Screening of crystals of the Cu3Au type that contain lead for a given Young's modulus

This search looks for a Young's modulus of 59.37 GPa, within 1.00 GPa, among 8 crystals of the Cu3Au type that contain lead. Each candidate is calculated in turn with PBEsol in VASP 6.6.1. Previous calculations provide the formation energy for all candidates. The table below collects them.

```
candidate  formation energy (eV/atom)
Ca3Pb                           −0.42
SrPb3                           −0.39
MgPb3                           −0.03
ThPb3                           −0.28
Ag3Pb                            0.09
CaPb3                           −0.36
SnPb3                            0.00
AlPb3                            0.16
```

Previous results on crystals of the Cu3Au type that contain lead indicate that the Young's modulus is mostly lower where the formation energy is higher. The search relies on this trend.

The first candidate is Ag3Pb. Its Young's modulus comes out as 55.68 GPa. This falls short of the target. The next candidate has a lower formation energy. We choose SnPb3, with 0.00 eV/atom, which yields 35.21 GPa. The result for SnPb3 moved away from the target, against the rule of thumb. The formation energy is therefore not the only factor. The search continues. Since the value is below the target, we try SrPb3, with a lower formation energy of −0.39 eV/atom. This gives 59.68 GPa. With this result inside the tolerance, the search identifies this crystal and stops.